# Finding a crystal with a chosen formation energy among crystals of space group Cmc2_1

Calculations with MACE-MPA-0+D3(BJ) in MACE are used to find, among 9 crystals of space group Cmc2_1, one whose formation energy is −2.85 eV/atom within 0.09 eV/atom. Candidates are taken one at a time.

The search is guided by the mean atomic mass, known for all candidates and given below.

| candidate | mean atomic mass (u) |
|---|---|
| Zn2CdO3 | 49 |
| TaBiO4 | 76 |
| Zn2CdS3 | 57 |
| Zn2CdSe3 | 80 |
| AlB2N3 | 15 |
| Cd3Se2S | 88 |
| Al4CO4 | 20 |
| Zn2CdTe3 | 104 |
| HfSiO4 | 45 |

For crystals of space group Cmc2_1, previous results indicate that the mean atomic mass and the formation energy tend to rise together, a higher mean atomic mass mostly accompanying a higher formation energy. The next candidate is chosen with this in mind.

Beginning with HfSiO4, the result is −3.15 eV/atom.

The value is too low. A crystal with a higher mean atomic mass is taken next, Zn2CdS3 (57 u), and gives −0.80 eV/atom.

A linear estimate based on the last two results puts the required mean atomic mass at about 47 u. The nearest candidate left is Zn2CdO3, with 49 u, and the calculation gives −1.44 eV/atom.

The search was closed after three runs without a match. On the results so far and the rule guiding the search, the crystal sought should have a mean atomic mass between 45 u and 49 u, yet none of the untried candidates falls within that interval. The closest value found was that of HfSiO4, at −3.15 eV/atom.